**Finding the share of Ge replaced by Sn that gives GeSeS (Pc) a chosen mean nearest-neighbour distance**

The aim was to find the share of Ge replaced by Sn that brings the mean nearest-neighbour distance of GeSeS (Pc) to 2.34 Å, within 0.01 Å. I calculated it with rev-vdW-DF2 in VASP 6.6.1. My runs can be set up at 0, 25, 50, 75 and 100 % and nowhere else.

At 0 %, the first run gives 2.30 Å. My first run used a setting at one end of the range, and its value came out too low. That leaves only the settings on one side, so I ran 25 % next. It gives 2.32 Å. The linear estimate from the last two runs is about 50 %. I used 50 %, the nearest setting available, and it gives 2.34 Å. With this result the search is finished, after three runs in total.